Finding the strain along [1-100] under uniaxial stress that gives WN (WC type) a chosen transverse strain

The aim is to find the strain along [1-100] under uniaxial stress at which the transverse strain of WN (WC type) reaches -0.30 %, within 0.03 %. Calculations with PET-OMat-S in UPET answer this. The calculations are available only at the following settings: -1, -0.5, +0.5 and +1 %.

The search begins at -1 %, which gives 0.30 %. It is known that a crystal that is stretched in one direction usually shrinks across it. With the current value too high, this fixes the side on which the next setting lies. The run at -0.5 % gave 0.16 %. The last two runs suggest, by a linear estimate, a setting of about +1.14 %. The closest available one is +1 %. It gives -0.29 %. This result lies within the tolerance, so the search ends here.